Which of the crystals that contain zinc has the wanted longitudinal speed of sound

The goal is a longitudinal speed of sound of 5.124 km/s, with a tolerance of 0.080 km/s, among 12 crystals that contain zinc. We work through them one by one with PBEsol calculations in the unnamed code.

Each candidate's mean nearest-neighbour distance is already known from earlier calculations, and the table shows them.

| candidate | mean nearest-neighbour distance (Å) |
|---|---|
| ZrZn2 (cubic Laves) | 2.72 |
| ZnHgSeS (Pmm2) | 2.42 |
| ZnGeSbP (I2_12_12_1) | 2.44 |
| Zn2AlAgS2O2 (Fmm2) | 2.04 |
| ZnCdO2 (P3m1) | 2.03 |
| MgZn5Se6 (Pmm2) | 2.45 |
| Zn3CdSe2S2 (R3m) | 2.38 |
| ZrZnN2 (P3m1) | 2.02 |
| ZnHg3Te2Se2 (Cm) | 2.61 |
| Zn3CdSiSnO8 (R3m) | 1.89 |
| Zn4CdSe2S3 (R3m) | 2.36 |
| ZnPbSeS (P4/mmm) | 2.75 |

So for crystals that contain zinc, the earlier results suggest a rule: when the mean nearest-neighbour distance is larger, the longitudinal speed of sound is mostly lower. We use that to pick candidates. The first candidate is MgZn5Se6, which gives 4.382 km/s. We're under the target, so the next candidate should have a smaller mean nearest-neighbour distance. Zn4CdSe2S3 has 2.36 Å, and it comes out at 4.645 km/s. Since that's too low, we look for a smaller mean nearest-neighbour distance. For Zn2AlAgS2O2 the mean nearest-neighbour distance is 2.04 Å, and the result is 5.120 km/s. That is within the tolerance, so this crystal is the one we were looking for, found after three runs.